Tuning the Fermi velocity of ScVC2 (R-3m) by biaxial strain in the (0001) plane

At what biaxial strain in the (0001) plane does the Fermi velocity of ScVC2 (R-3m) reach 4.75 ×10⁵ m/s, within 0.02 ×10⁵ m/s? Calculations with r2SCAN+rVV10 in VASP were used to find out. Be aware that the structures were not relaxed with the same method. The relaxation was done earlier with PBE. Calculations are available only at the following settings: -0.75, 0, +0.75 and +1.5 %.

The search begins at 0 %, which gives 4.59 ×10⁵ m/s. The value is below the target. With only one point the direction is not yet known, so we tried +1.5 % next and got 4.30 ×10⁵ m/s.

From the last two runs, a linear estimate places the target at about −0.83 %. At −0.75 %, the closest available setting, the result is 4.75 ×10⁵ m/s. The search is finished: the result lies within the tolerance, reached in three runs.